We looked for the biaxial strain in the (001) plane at which the volume per atom of HfTiO4 (P-42_1m) comes to 12.080 Å³, allowing a tolerance of 0.030 Å³. Each run used SevenNet-0 in SevenNet 0.13.0. Bear in mind that we can only look at -1.2, 0, +1.2 and +2.4 %, since those are the settings for which runs can be done here.

Starting from 0 %, the first result is 11.706 Å³. The value so far is too low. Since stretching a crystal usually gives it more volume, the next setting to try is +1.2 %, which gives 11.896 Å³. A straight line through the last two runs reaches the target at about +2.4 %. The nearest available setting is +2.4 %, which gives 12.094 Å³. With 12.094 Å³ at +2.4 %, the target of 12.080 Å³ is met. In total the search used three runs.